## Finding a suitable elastic constant C33 among crystals of space group I-4m2

Which of 11 crystals of space group I-4m2 has an elastic constant C33 of 181 GPa, within 8 GPa? To answer this, we calculate the elastic constant C33 with r2SCAN in the unnamed code, one candidate at a time. Each candidate's mean nearest-neighbour distance has been calculated before, and the values are summarised below.

```
candidate,mean nearest-neighbour distance (Å)
SrVNiAs2,2.59
ZrHfO4,2.07
CdHg4S5,2.56
ZrGeO4,1.92
ZnCd2Se2S,2.51
AlCuPt2,2.65
In5Sb2P3,2.64
TiWC,2.05
VMoC,2.00
CaCoNiSi2,2.43
AlGa2N3,1.92
```

The choice is guided by earlier results for crystals of space group I-4m2. In these, a larger mean nearest-neighbour distance mostly comes with a lower elastic constant C33.

1. We begin with TiWC. Its elastic constant C33 comes out as 301 GPa.
2. This is too high, so a crystal with a larger mean nearest-neighbour distance comes next: CaCoNiSi2, with 2.43 Å. It gives 181 GPa.

That is close enough to 181 GPa, and the search ends with this crystal.